The formation energy of crystals of four elements: finding a match to a target

One at a time, 11 crystals of four elements are calculated with PBE in the unnamed plane-wave code until one has a formation energy of −0.6566 eV/atom, within 0.0900 eV/atom.

The table lists the volume per atom of each candidate from earlier calculations.

| candidate | volume per atom (Å³) |
|---|---|
| RbHg2AsSe (I-4m2) | 35.7 |
| ZnPb2Te2Se (P-3m1) | 29.6 |
| Mg7HgSe2S6 (Cm) | 24.5 |
| Na8InHg3Pb4 (P-6m2) | 30.5 |
| MgTi2GeO6 (R3) | 11.3 |
| CaCdGeSe3 (P-6) | 27.1 |
| Hf2Pt3Rh3B2 (P4mm) | 14.8 |
| Sr2SnPbO6 (P4/mmm) | 14.8 |
| LuYAl2O6 (I-42m) | 10.2 |
| MgCu2SiSe4 (P-3m1) | 23.3 |
| AlGa2As2N (Pm) | 18.8 |

For crystals of four elements, earlier results link a larger volume per atom to a higher formation energy in most cases, which guides the choice of candidate.

The search starts with MgTi2GeO6: −2.5318 eV/atom. That is too low, so a crystal with a larger volume per atom comes next: CaCdGeSe3, with 27.1 Å³. It gives −0.6537 eV/atom. The search therefore ends here with the crystal sought.